Which of the crystals that contain scandium has the wanted mean nearest-neighbour distance

This search looks among 12 crystals that contain scandium for one with a mean nearest-neighbour distance of 2.1721 Å, within 0.0300 Å. Candidates are calculated one by one with MACE-MPA-0 in MACE. For each candidate, the known mean atomic mass is shown in the table.

```
candidate,mean atomic mass (u)
ScAuTeS (R3m),100
ScFeBC (P4mm),31
LuScIn2O6 (P-3m1),55
ScNbH2 (Pmmm),35
ScGaP2O8 (P-4),25
Sr2ScNbO6 (Amm2),41
Sc2ZrPbO6 (I-42m),48
Sc2TeS2 (Immm),56
Sc3InO6 (Pc),35
LaSc3O6 (R3),37
LuYSc2O6 (P4/mmm),45
Sc3InSe2O4 (Amm2),47
```

Earlier results for crystals that contain scandium show a trend. Those with a higher mean atomic mass mostly have a larger mean nearest-neighbour distance. We use this to guide the choice.

The first candidate is Sc3InSe2O4. Its mean nearest-neighbour distance comes out at 2.2823 Å. Since the value is too high, we move to a lower mean atomic mass. The candidate is Sr2ScNbO6 (41 u), which gives 2.1153 Å. Joining the last two results by a straight line points to a mean atomic mass near 43 u. LuYSc2O6 is nearest among those left, with 45 u, and gives 2.1624 Å. This is the crystal we were looking for. No more candidates are needed.